Using UPET with PET-MAD-S 1.6, we searched for the strain along [010] under uniaxial stress that brought the volume per atom of Li2ScTaS4 (P2/m) to 16.522 Å³, within a tolerance of 0.030 Å³. Only the settings -3, -1.5, 0, +1.5 and +3 % were available for the calculations.

The starting point was 0 %, with a result of 16.809 Å³.

It is known that stretching a crystal usually gives it more volume. As the current value was too high, −3 % was tried next and yielded 16.535 Å³.

This met the target of 16.522 Å³ within the tolerance, completing the search after two runs.